**Screening crystals that contain lanthanum for a wanted formation energy**

Question: which of 12 crystals that contain lanthanum has a formation energy of -2.4933 eV/atom, within 0.0900 eV/atom? The formation energy is calculated for one candidate at a time, with PBEsol in Quantum ESPRESSO 7.5.

Candidates with their known mean atomic mass:

| candidate | structure | mean atomic mass (u) |
|---|---|---|
| LaCO | C2/m | 55.64 |
| LaIr3SiGe | P6/mmm | 136.05 |
| LiLaCu2P2 | P-3m1 | 55.81 |
| LaGe | Cmcm | 105.77 |
| LaCo2B2 | I4/mmm | 55.68 |
| La4Se3 | R-3m | 113.22 |
| LaReBiSb | I4/mmm | 163.97 |
| NaLaHf2O6 | P4/mmm | 61.49 |
| LaIn6 | P4/nbm | 118.26 |
| LaGa | Cmcm | 104.32 |
| La2FeCoO6 | C2/m | 48.86 |
| LaRh2Ge2 | I4/mmm | 98.00 |

Among crystals that contain lanthanum, a higher mean atomic mass mostly goes with a higher formation energy, according to earlier results. The choice follows this.

1. Run 1 is LaCo2B2. Result: -0.4965 eV/atom.
2. To bring the value down, La2FeCoO6 is chosen (mean atomic mass 48.86 u, lower). Result: -2.4344 eV/atom.

This is the crystal that was looked for, so the search stops here.